**Locating a required maximum atomic spin moment among crystals of two elements**

This experiment searches 9 crystals of two elements for a maximum atomic spin moment of 1.66 μB, with a tolerance of 0.06 μB. The maximum atomic spin moment of each candidate is obtained separately with PBEsol in SIESTA.

Values of density of states near the Fermi level from earlier calculations are given for all candidates in the table below.

```
candidate,DOS within 0.2 eV of the Fermi level (states/eV per atom)
MnZn3 (Cmmm),0.62
FePd3 (R-3m),0.92
FePd (WC type),0.90
Co2Cu (I4/mcm),1.12
Co3Pd (Fm-3m),1.08
FePt (R-3m),0.77
Ni2Rh (CdI2 type),1.54
MnAu5 (Cmmm),0.37
FeNi2 (I4/mmm),0.81
```

For crystals of two elements, previous results show that the maximum atomic spin moment is mostly smaller where the density of states near the Fermi level is higher. The next candidate is chosen with this in mind.

First to be calculated is MnAu5, with 4.18 μB.

Since the value lies above the target, Co2Cu is chosen for its higher density of states near the Fermi level of 1.12 states/eV per atom. Its result is 1.67 μB.

This is the crystal that was sought, and the search ends.